Among 13 crystals that contain carbon, a crystal with a density of 15.06 g/cm³ within 0.50 g/cm³ is sought. The density is calculated for one candidate at a time, with PBEsol in the unnamed plane-wave code. The table below lists the known mean atomic mass of each candidate.

| candidate | structure | mean atomic mass (u) |
|---|---|---|
| Ti3SiC2 | P6_3/mmc | 32.62 |
| Cr2GaC | P6_3/mmc | 46.43 |
| H6C2SO2 | Cmcm | 8.56 |
| B4C | R-3m | 11.05 |
| Mg2C | Pn-3m | 20.21 |
| AlCr2C | P6_3/mmc | 35.75 |
| Ta4C3 | R3m | 108.55 |
| YB2C2 | P4/mbm | 26.91 |
| Ta2C | P-3m1 | 124.64 |
| HfC | rock salt | 95.25 |
| H2CI2 | Fmm2 | 53.57 |
| LaC2 | I4/mmm | 54.31 |
| Ba3PtC | Pm-3m | 123.82 |

Among crystals that contain carbon, a higher mean atomic mass has mostly gone with a higher density in earlier results. The choice of candidate is guided by this.

The first candidate is YB2C2, with a calculated density of 4.49 g/cm³.

As the last value lies below the target, Ba3PtC, with a higher mean atomic mass of 123.82 u, follows. It yields 6.58 g/cm³.

A higher mean atomic mass is sought because the last value is too low. The candidate Ta2C (124.64 u) is taken and gives 15.21 g/cm³.

This crystal is therefore the one sought, and the search ends after three runs.